Calculations with PBE in GPAW 26.7.0 search 13 crystals of three elements for a minimum direct gap of 4.566 eV, within 0.100 eV, one candidate at a time. We take the geometries from an earlier relaxation with PBEsol. Each candidate's mean atomic mass is known in advance, as the following table shows.

<table>
<tr><th>candidate</th><th>structure</th><th>mean atomic mass (u)</th></tr>
<tr><td>AlInP2</td><td>Pmc2_1</td><td>50.94</td></tr>
<tr><td>ZrHfO4</td><td>P4/mmm</td><td>55.62</td></tr>
<tr><td>InTlSe2</td><td>I4/mcm</td><td>119.29</td></tr>
<tr><td>AlBN2</td><td>Pmc2_1</td><td>16.45</td></tr>
<tr><td>NbCu3Se4</td><td>P-43m</td><td>74.93</td></tr>
<tr><td>Hf3GeO8</td><td>Pmm2</td><td>61.34</td></tr>
<tr><td>Ga4AsP3</td><td>Amm2</td><td>55.84</td></tr>
<tr><td>Li3AuSe2</td><td>Cmme</td><td>62.62</td></tr>
<tr><td>NaBiTe2</td><td>R3m</td><td>121.79</td></tr>
<tr><td>Zn3HgSe4</td><td>Pm</td><td>89.08</td></tr>
<tr><td>VCu3Se4</td><td>P-43m</td><td>69.68</td></tr>
<tr><td>GePb2Te3</td><td>P3m1</td><td>144.97</td></tr>
<tr><td>LuVO4</td><td>I4_1/amd</td><td>48.32</td></tr>
</table>

Earlier results for crystals of three elements show that those with a higher mean atomic mass mostly have a smaller minimum direct gap, and this guides the choice of the next candidate.

The search starts with Zn3HgSe4, whose minimum direct gap comes out at 0.575 eV. To raise the result, the next candidate is AlBN2, whose mean atomic mass of 16.45 u is lower. It gives 4.630 eV. With this result, the search has found the crystal it looks for.